Finding the pressure that gives SrHfO3 (cubic perovskite) a chosen band gap

For SrHfO3 (cubic perovskite), the question is at which pressure the band gap reaches 5.60 eV, within 0.01 eV. Calculations with HSE06@PBE in GPAW answer it one run at a time. These calculations start from structures that had already been relaxed, using PBE rather than the method applied here. Only the following settings can be computed: 0, 2, 4 and 8 GPa.

At 2 GPa, the starting point, the result is 5.54 eV.

This falls short of the target. One result alone cannot tell us the direction to go, so we try 0 GPa next and get 5.51 eV.

The last step went the wrong way, so the next run is at 4 GPa, on the other side. It gives 5.56 eV.

If the result changed in a straight line, the target would lie at about 7.2 GPa. The run at 8 GPa, the nearest available setting, gives 5.60 eV.

This is close enough to the target of 5.60 eV, so the search stops after four runs.